### Finding the share of Br replaced by Cl that gives BiSBr (Pnma) a target formation energy

For BiSBr (Pnma), we look for the share of Br replaced by Cl giving a formation energy of −0.8185 eV/atom, accepting results within 0.0040 eV/atom. The calculations use PET-MAD-S 1.6+D3(BJ) in UPET. The workflow supports runs at the following settings only: 0, 25, 50, 75 and 100 %.

The first run, at 50 %, gives −0.8402 eV/atom. This is too low, and one run does not show which way to go, so a second run is made at 25 %. It gives −0.8213 eV/atom. The result is close enough to −0.8185 eV/atom, and the search stops here after two runs.